A density of 9.913 g/cm³, within 0.300 g/cm³, is the target for a search among 13 crystals that contain molybdenum. The calculations use r2SCAN+D3(BJ)+SOC in the unnamed plane-wave code, one candidate after another.

The mean atomic mass of each candidate is already known:

| candidate | mean atomic mass (u) |
|---|---|
| ZrMoN2 (P-6m2) | 53.8 |
| Al2RuMo5 (P-4m2) | 79.3 |
| TiMoN2 (P-6m2) | 43.0 |
| HfMoN2 (P-6m2) | 75.6 |
| W2Mo3 (I4/mmm) | 131.1 |
| Ta2Mo3 (I4/mmm) | 129.9 |
| Ti2RuMoN2 (Imm2) | 53.5 |
| HfTi2MoN4 (Pmm2) | 53.3 |
| WMoS4 (P-3m1) | 68.0 |
| NbMo (Cmmm) | 94.4 |
| Al2WMo5 (P-4m2) | 89.7 |
| Nb2Mo3 (I4/mmm) | 94.7 |
| Ti2NbMoN2 (Imm2) | 52.1 |

The search is guided by a trend seen in earlier results for crystals that contain molybdenum: where the mean atomic mass is higher, the density is mostly higher as well.

First comes Al2RuMo5. Its density is 8.954 g/cm³.

The result is too low. A crystal with a higher mean atomic mass follows, Al2WMo5 at 89.7 u, and gives 9.949 g/cm³.

The result lies within the tolerance, so this crystal is the one sought. The search took two runs.